### Selecting a crystal from crystals of space group Cmmm by its density of states near the Fermi level

I search 15 crystals of space group Cmmm for a density of states near the Fermi level of 0.742 states/eV per atom, within 0.040 states/eV per atom, calculating each candidate in turn with revPBE in SIESTA. I list below the known mean nearest-neighbour distance of the candidates, as obtained in earlier calculations.

```
candidate,mean nearest-neighbour distance (Å)
NbWO4,2.0150
TaNb,2.8831
TiWO4,1.9985
WMo,2.7568
TaVO4,2.0051
LiY2MgNi,2.8273
HfWO4,2.0536
TaMo,2.7715
TiW,2.7607
NbVO4,2.0101
TaIrO4,2.0202
TiSi,2.6471
NbMo,2.7918
Zr2InNiAu,2.7228
TaNbO4,2.0377
```

For crystals of space group Cmmm, earlier results link a larger mean nearest-neighbour distance to a higher density of states near the Fermi level in most cases. I pick candidates with this in mind. First I calculate WMo and get 0.532 states/eV per atom. Below the target. A crystal with a larger mean nearest-neighbour distance comes next, TaNb with 2.8831 Å, giving 1.446 states/eV per atom. From the last two results, a linear estimate puts the target at a mean nearest-neighbour distance of about 2.7858 Å. Among the remaining crystals, NbMo is closest with 2.7918 Å. It gives 0.645 states/eV per atom. Drawing a straight line through the last two points, I expect the target near a mean nearest-neighbour distance of 2.8029 Å. I take LiY2MgNi, at 2.8273 Å the nearest one left, and get 0.706 states/eV per atom. This crystal meets the target, and I end the search.